The target is a maximum zone-centre phonon frequency without LO shift of 229.78 cm⁻¹, with a tolerance of 8.00 cm⁻¹, and the candidates are 13 elemental crystals. Their maximum zone-centre phonon frequency without LO shift is calculated one by one with PBE in GPAW. The mean nearest-neighbour distance of each candidate, known from earlier calculations, is listed in the table below.

```
candidate  structure  mean nearest-neighbour distance (Å)
Zn            P6/mmm                               2.6201
Pd          P6_3/mmc                               2.7781
Cu          P6_3/mmc                               2.5693
Co          P6_3/mmc                               2.4868
In          P6_3/mmc                               3.3716
Lu               hcp                               3.3994
Si               R-3                               2.3693
Si          I4_1/amd                               2.5070
Se            P3_121                               2.4066
Al          P6_3/mmc                               2.8524
Pd               hcp                               2.7660
Ti               hcp                               2.8761
Mg               hcp                               3.1590
```

Among elemental crystals, earlier results show that those with a larger mean nearest-neighbour distance mostly have a lower maximum zone-centre phonon frequency without LO shift. This trend guided the choice of candidates.

1. The first candidate is Lu, and its maximum zone-centre phonon frequency without LO shift comes out as 121.51 cm⁻¹.
2. The value falls short of the target, and the search therefore moves to a smaller mean nearest-neighbour distance. For Ti, with a mean nearest-neighbour distance of 2.8761 Å, the result is 182.12 cm⁻¹.
3. A linear estimate from the two most recent results places the target near a mean nearest-neighbour distance of 2.4646 Å. Among the crystals left, Co, with 2.4868 Å, is closest and yields 237.81 cm⁻¹.
4. The last two results define a straight line that reaches the target at a mean nearest-neighbour distance of about 2.5429 Å. Of the candidates not yet calculated, Cu (2.5693 Å) is closest, and its result is 237.47 cm⁻¹.

The result agrees with the target of 229.78 cm⁻¹ within the tolerance, and the search among the crystals ends here.